Screening sheets that contain bromine by ionisation energy

We search 9 sheets that contain bromine for an ionisation energy of 7.15 eV within 0.07 eV, computing one candidate at a time with PBE+D3(BJ) in the unnamed plane-wave code. Earlier calculations give the mean nearest-neighbour distance for every candidate. We collect these values in the following table.

```
candidate                       form  mean nearest-neighbour distance (Å)
CrBr2                       2 layers                                2.528
HfBrN                       2 layers                                2.333
NaLiNb2Br12             single layer                                2.552
CdBr2        turned 180°, Br over Br                                2.797
Nb2SeS3Br4                  2 layers                                2.429
AuBr                    single layer                                2.498
AlBr3                   single layer                                2.512
LiBiBr2Cl2                  5 layers                                2.676
CaCdBr4                 single layer                                2.826
```

Past results for sheets that contain bromine guide the search. In these crystals a larger mean nearest-neighbour distance mostly means a higher ionisation energy. NaLiNb2Br12 comes first, with an ionisation energy of 6.69 eV. The value is too low. Next is LiBiBr2Cl2, whose mean nearest-neighbour distance of 2.676 Å is larger, and the result is 6.78 eV. That is too low, so the next candidate has a larger mean nearest-neighbour distance: CdBr2, with 2.797 Å. It gives 7.19 eV. That matches the target of 7.15 eV, and the search ends after three runs.